Locating a crystal with a given band gap among crystals of three elements

The task is to find, among 10 crystals of three elements, one with a band gap of 0.82 eV within 0.05 eV. Candidates are calculated one after another using WC in Elk. Structural relaxation was done beforehand, with HSE06. The table below lists the mean atomic mass of each candidate, which is already known.

| candidate | structure | mean atomic mass (u) |
|---|---|---|
| Mg3SbN | Pm-3m | 41.74 |
| CeSnO4 | P4/mmm | 53.80 |
| GaCuS2 | I-42d | 49.35 |
| CaHF | half-Heusler | 20.03 |
| BaSnO3 | cubic perovskite | 60.81 |
| MgSiAs2 | I-42d | 50.56 |
| InAlSb2 | P3m1 | 96.33 |
| Mg3PN | Pm-3m | 23.58 |
| Mg2ZnAs2 | P3m1 | 52.77 |
| SnSeS | I2_12_12_1 | 76.58 |

In earlier results for crystals of three elements, crystals with a higher mean atomic mass have usually had a smaller band gap. The search makes use of this trend. We start with InAlSb2. Its band gap is calculated to be 0.33 eV. To bring the value up, we pick a crystal with a lower mean atomic mass: BaSnO3, at 60.81 u. This gives 0.83 eV. As this falls within the tolerance, the search ends with this crystal, after two runs in total.